The biaxial strain in the (001) plane is sought at which the maximum atomic spin moment of V3C2F (P-4m2) comes to 0.74 μB, within 0.01 μB. The maximum atomic spin moment is calculated with PBEsol in SIESTA. The geometries used here come from a relaxation with PBE. Restriction: the setting is limited to -0.75, 0, +0.75 and +1.5 %.

Starting at 0 %: 0.70 μB.

Since the value is too low and one run cannot show the direction, the next run is at +0.75 %. It gives 0.74 μB.

0.74 μB at +0.75 % is within the tolerance. Search finished after two runs.